I want to find the strain along [100] under uniaxial stress at which WSiGe (Cm) has a volume per atom of 14.41 Å³, within 0.02 Å³. For this, I run PBEsol calculations in GPAW 26.7.0. My calculations are restricted to the settings -1.2, 0, +1.2 and +2.4 %, so I cannot evaluate any value in between.

The first run, at 0 %, gives 14.17 Å³. The last run left the value too low. Given that stretching a crystal usually gives it more volume, the next setting should be +1.2 %. With it I get 14.29 Å³.

A straight line through the last two runs reaches the target at about +2.4 %. The nearest available setting is +2.4 %, which gives 14.40 Å³. This is close enough to 14.41 Å³, so no further run is needed.